**Search among crystals that contain gallium for a crystal with a set density of states near the Fermi level**

The question addressed is which of 12 crystals that contain gallium has a density of states near the Fermi level of 0.39 states/eV per atom, within 0.02 states/eV per atom. The density of states near the Fermi level is calculated one candidate at a time with rSCAN in GPAW. The structures used here had been relaxed beforehand with PBEsol.

For all candidates, the mean atomic mass is known in advance. The values are given in the following table.

| candidate | mean atomic mass (u) |
|---|---|
| AlGa (R-3m) | 48.35 |
| Ga2Cu (antifluorite) | 67.66 |
| LaGaIn (P-6m2) | 107.82 |
| Ga3SbAs3P (Pm) | 73.33 |
| BaLi2Ga2 (I4/mmm) | 58.13 |
| GaBSbAs (P3m1) | 69.30 |
| Ga2Cu (P4/mmm) | 67.66 |
| TaGaNi2 (Heusler) | 92.01 |
| MgGaHC (P4/mmm) | 26.76 |
| GaAu4Pb (R3) | 177.47 |
| HfGaCo (P-62m) | 102.38 |
| SrGa2 (P6/mmm) | 75.69 |

For crystals that contain gallium, it is known from earlier results that a higher mean atomic mass mostly goes with a higher density of states near the Fermi level. Candidates are chosen with this in mind. A first calculation was made for Ga2Cu (P4/mmm), giving 0.23 states/eV per atom. To bring the result up, a candidate with a higher mean atomic mass is needed. The next calculation is for LaGaIn, with a mean atomic mass of 107.82 u, and gives 0.49 states/eV per atom. A straight line through the last two results puts the target at a mean atomic mass of about 92.37 u. Of the remaining candidates, TaGaNi2 comes nearest (92.01 u), and it gave 0.51 states/eV per atom. With TaGaNi2, the result moved in the wrong direction, contrary to the rule of thumb. The mean atomic mass alone is evidently not decisive, and the search was carried on. Since the result was too high, GaBSbAs was chosen next for its lower mean atomic mass of 69.30 u. A value of 0.36 states/eV per atom was obtained. From a straight line through the last two points, the target is expected at a mean atomic mass of about 73.84 u. The run was made for Ga3SbAs3P, whose mean atomic mass of 73.33 u is closest, giving 0.13 states/eV per atom. The result for Ga3SbAs3P moved away from the target, against the rule of thumb, so the mean atomic mass is evidently not all that counts. The search was continued. To bring the result up, a candidate with a higher mean atomic mass is needed. The next calculation is for SrGa2, with a mean atomic mass of 75.69 u, and gives 0.39 states/eV per atom. The target of 0.39 states/eV per atom is met by this crystal, so the search is ended here.